### Search over strain along [001] under uniaxial stress for a chosen band gap of SnSeS (P2/m)

I want the strain along [001] under uniaxial stress at which SnSeS (P2/m) has a band gap of 0.63 eV, to within 0.01 eV. The runs are PBE+D3 calculations in GPAW. The geometries come from an earlier relaxation with PBE+D3(BJ). Runs are possible at 0, +1, +2 and +3 % only, so I have to work with those points.

I start at 0 %, which gives 0.73 eV. The first run already sat at an end of the available settings and gave a value that is too high. Only one direction is left to try. I took +1 %, which gives 0.67 eV.

The linear estimate from the last two runs is about +1.7 %. Nearest setting available: +2 %. Result: 0.62 eV. This is close enough to 0.63 eV, and the search ends.